We seek the biaxial strain in the (001) plane at which TaNbAsP (Imm2) has a volume per atom of 17.15 Å³, to within 0.03 Å³, and we use PBE in GPAW to find it. We can run the calculation only at -2, -1, 0, +1 and +2 %.

We begin at 0 % and obtain 16.81 Å³. So far the value is too low. Given that stretching a crystal usually gives it more volume, the search turns to +1 %, where the calculation yields 16.99 Å³. A straight line through the last two runs reaches the target at about +1.9 %. The nearest available setting is +2 %, and it gives 17.17 Å³. The result is close enough to the target of 17.15 Å³, so no further run is needed.